Which thickness of a film with (100) faces yields the wanted work function in ZrSi (Pnma)

At what thickness of a film with (100) faces does the work function of ZrSi (Pnma) reach 2.298 eV, within 0.010 eV? Calculations with PBEsol in SIESTA answer this. The choice of setting is limited to 3.5, 6.9, 10.4 and 13.9 Å.

A first calculation at 10.4 Å gives 2.332 eV. The result lies above the target. Which way to move is not yet clear, so a second run follows at 3.5 Å. It gives 2.663 eV.

The direction was wrong. We turn to 13.9 Å, on the other side, which gives 2.300 eV. This meets the target, 2.298 eV, within the tolerance. The search took three runs.